AlInAsP (Pmm2): choosing the biaxial strain in the (001) plane to reach a given density

At what biaxial strain in the (001) plane does the density of AlInAsP (Pmm2) come to 4.190 g/cm³, within 0.006 g/cm³? Calculations with PW91 in GPAW provide the answer. I could run the calculations only at the following settings: -1.5, -0.75, 0, +0.75 and +1.5 %.

A first run at 0 % resulted in 4.162 g/cm³.

It is known that stretching a crystal usually lowers its density. Because the current value was too low, this pointed to -1.5 % as the next setting, and the run there gave 4.225 g/cm³.

From a straight line through the previous two runs, I estimated about -0.67 %. The nearest setting available was -0.75 %, where the value came out as 4.193 g/cm³.

Since this value lies within the tolerance, no further runs were needed, and the search took three runs in total.